The objective is a volume per atom of 10.191 Å³ for ScAlN2 (P4/mmm), to within 0.020 Å³, by adjusting the pressure. Each run is a PBE calculation in VASP 6.6.1. Calculations are available only at the following settings: 0, 3, 6 and 9 GPa.

An initial run is made at 6 GPa and gives 9.936 Å³. At this stage the result is too low. It is known that pressure lowers the volume per atom. The search therefore moves to 3 GPa, where the value is 10.066 Å³. From a straight line through the previous two points, the target should be reached at roughly 0.1 GPa. The next run, at 0 GPa, gives 10.204 Å³. This meets the tolerance, and the search is complete after three runs.

The table below lists each run described above, in the order performed.

| pressure (GPa) | volume per atom (Å³) |
|---|---|
| 6 | 9.936 |
| 3 | 10.066 |
| 0 | 10.204 |